**Ti2NbN3 (I4/mmm) and the biaxial strain in the (001) plane needed for a target density**

We look for the biaxial strain in the (001) plane that brings the density of Ti2NbN3 (I4/mmm) to 6.16 g/cm³, within 0.02 g/cm³, using PET-MAD-S 1.6 calculations in UPET 0.3.1. Each candidate setting must come from this list: -1.2, 0, +1.2 and +2.4 %.

The first run, at 0 %, gives 6.40 g/cm³. The value so far is too high. Since stretching a crystal usually lowers its density, the next run moves to +1.2 %, which gives 6.28 g/cm³. Drawing a straight line through the two latest points puts the target near +2.4 %. At +2.4 %, the nearest setting we can use, the value is 6.16 g/cm³. That meets the target of 6.16 g/cm³ within the tolerance, so no further runs are needed.